## Transverse strain of SrSnO3 (cubic perovskite) as a function of strain along [111] under uniaxial stress

We want the strain along [111] under uniaxial stress that brings the transverse strain of SrSnO3 (cubic perovskite) to -0.251 %. A deviation of up to 0.050 % is accepted. The runs use PBEsol, in CP2K. We can only run the calculations at -2, -1, +1 and +2 %.

The first run is at -1 %. It gives 0.259 %. So far the value is too high. Since a crystal that is stretched in one direction usually shrinks across it, the search moves to +1 %. The result is -0.253 %. That is close enough to -0.251 %. The search stops after two runs.